## On the biaxial strain in the (001) plane needed for a given strain normal to the plane in SrHfTiPbO6 (Pmmm)

The question here is the biaxial strain in the (001) plane at which SrHfTiPbO6 (Pmmm) attains a strain normal to the plane of 2.24 %, within 0.20 %, and it is answered by calculations with PBEsol in VASP. Runs could be performed at -3, -1.5, +1.5 and +3 % and at no other settings.

The search begins at +3 %, which gives −2.12 %. Here the value was too low, and a crystal that is stretched in a plane usually gets thinner across it. The next setting chosen on that basis was +1.5 %, giving −1.08 %. Drawing a straight line through the last two results puts the target near −3.3 %, so the next run is at −3 %, the closest setting available. It gives 2.27 %. That result is within the tolerance, and no further runs were needed.